Among 12 films that contain nitrogen, one with an ionisation energy of 6.83 eV is sought. The tolerance is 0.06 eV. Candidates are calculated one after another with PBE0@PBE in GPAW 26.7.0. The structures used here come from an earlier relaxation with PBE. For each candidate, the band gap is already known from previous calculations. The table collects these values.

| candidate | crystal structure | film | band gap (eV) |
|---|---|---|---|
| InAlN2(010) | Pmc2_1 | 11.6 Å | 2.661 |
| HfAlN2F(11-20) | P-6m2 | 6.6 Å | 1.929 |
| InN(11-20) | – | 7 Å, In at the surface | 1.672 |
| AlBN2(11-20) | P3m1 | 8.6 Å | 4.625 |
| AlGaB2N4(11-20) | P3m1 | 7.2 Å | 4.055 |
| BN(110) | zinc blende | 6.4 Å | 4.448 |
| Al2GaInN4(010) | Cm | 6.5 Å | 3.384 |
| Si2N2O(010) | Cmc2_1 | 8.3 Å | 5.153 |
| Ge15P2N18(0001) | – | 8 Å, P at the surface | 2.807 |
| AlGaIn2N4(11-20) | P3m1 | 8.4 Å | 2.462 |
| GaInN2(110) | I-42d | 3.4 Å | 3.059 |
| SiGeN2O(100) | P2_1 | 9.7 Å | 4.995 |

Within films that contain nitrogen, the ionisation energy is mostly higher where the band gap is larger. This rule from earlier results directs the search.

Candidate 1 is GaInN2(110), with an ionisation energy of 6.73 eV.

This result is too low. A crystal with a larger band gap is therefore next. This is Al2GaInN4(010), with a band gap of 3.384 eV. It gives 6.81 eV.

This is within the tolerance. This crystal is the one sought.